The task is to pick out, from 12 crystals that contain aluminium, one with a shear modulus of 105 GPa within 4 GPa. The candidates are calculated singly with MACE-MPA-0+D3(BJ) in MACE.

The table below collects the mean nearest-neighbour distance of each candidate, taken from earlier calculations.

| candidate | mean nearest-neighbour distance (Å) |
|---|---|
| Al3Ga3P5N (Cm) | 2.2147 |
| AlIn7O12 (P1) | 2.0751 |
| NbAlSi2O8 (I-4m2) | 1.6913 |
| Al2TeSe (R3m) | 2.5356 |
| Al5GaN6 (P31m) | 1.8942 |
| AlGaBi2O6 (R-3) | 2.0251 |
| AlInO3 (R-3) | 1.9373 |
| ZrAl2PbO6 (P4/mmm) | 1.9922 |
| Al2GaInSb4 (P-4m2) | 2.6785 |
| Al2InSi3C3N3 (P31m) | 1.8614 |
| AlGaAg2O4 (R-3m) | 2.0076 |
| Al8Se7S (Cm) | 2.4169 |

For crystals that contain aluminium, past results suggest that a lower shear modulus usually comes with a larger mean nearest-neighbour distance. We pick candidates with that in mind.

Starting with AlInO3, we get a shear modulus of 91 GPa. That is too low, so we moved to a crystal with a smaller mean nearest-neighbour distance: Al2InSi3C3N3, at 1.8614 Å. It gives 114 GPa. Drawing a straight line through the two latest results, the target should sit at a mean nearest-neighbour distance of roughly 1.8911 Å. Among those left, Al5GaN6 is nearest at 1.8942 Å. Its result is 107 GPa. So this is the crystal we were looking for, and the search ends after three runs.